For ZrIr3 (Cu3Au type), which biaxial strain in the (001) plane gives a mean nearest-neighbour distance of 2.8255 Å, within 0.0010 Å? Each run is a revPBE calculation in SIESTA. Runs can be made only at -1.5, 0, +1.5 and +3 %. Settings in between cannot be run.

First run: +1.5 %, giving 2.8224 Å.

Because stretching a crystal usually moves its atoms apart and the current value is too low, the next setting to try is +3 %. This yields 2.8254 Å.

The target was 2.8255 Å. This result is within the tolerance, so the search ends.